We look among 14 films that contain cadmium for one with a surface energy of 0.13 J/m², within 0.03 J/m². The surface energy is calculated for one candidate at a time, with PBE in the unnamed plane-wave code.

The mean nearest-neighbour distance of the candidates, from earlier calculations, is listed below.

\begin{tabular}{lrrr}
\hline
candidate & crystal structure & film & mean nearest-neighbour distance (Å) \\
\hline
V2Cd2O7(110) & C2/m & 11.1 Å & 1.81 \\
ZnCd3Te2Se2(11-20) & P3m1 & 8.9 Å & 2.63 \\
Mg2CdO3(10-10) & P-3m1 & 8.1 Å & 2.01 \\
Zn2Cd3S5(010) & Cm & 4.0 Å & 2.35 \\
BeCdTeSe(11-20) & P3m1 & 8.3 Å & 2.36 \\
Cd2Hg2Te3Se(11-20) & R3m & 4.6 Å & 2.73 \\
HgCdSe2(110) & Pmn2\_1 & 11.4 Å & 2.63 \\
Cd6TeSe2S3(10-10) & P31m & 13.0 Å & 2.57 \\
Cd3Hg2Se2S3(11-20) & R3m & 8.6 Å & 2.54 \\
Zn3CdS4(11-20) & P3m1 & 7.8 Å & 2.32 \\
Cd2Ni3Sn2(001) & C2/m & 4.9 Å & 2.57 \\
MgCdSe2(11-20) & R3m & 6.5 Å & 2.57 \\
CdSe(11-20) & NiAs type & 6.1 Å & 2.56 \\
Be3CdTe2S2(11-20) & R3m & 9.8 Å & 2.25 \\
\hline
\end{tabular}

In earlier results for films that contain cadmium, a lower surface energy mostly comes with a larger mean nearest-neighbour distance. Candidates are chosen with this in mind.

The search begins with Cd3Hg2Se2S3(11-20), which gives 0.22 J/m².

Too high, so a crystal with a larger mean nearest-neighbour distance is tried: Cd6TeSe2S3(10-10), at 2.57 Å, which gives 0.24 J/m².

For Cd6TeSe2S3(10-10), the value went the wrong way. The mean nearest-neighbour distance alone does not decide the result. We continue. Since the value is too high, we try HgCdSe2(110). Its mean nearest-neighbour distance of 2.63 Å is larger. The result is 0.18 J/m².

A linear estimate from the last two results points to a mean nearest-neighbour distance near 2.68 Å. The closest remaining candidate is Cd2Hg2Te3Se(11-20) (2.73 Å). Its result is 0.11 J/m².

This crystal is the one sought, and the search stops.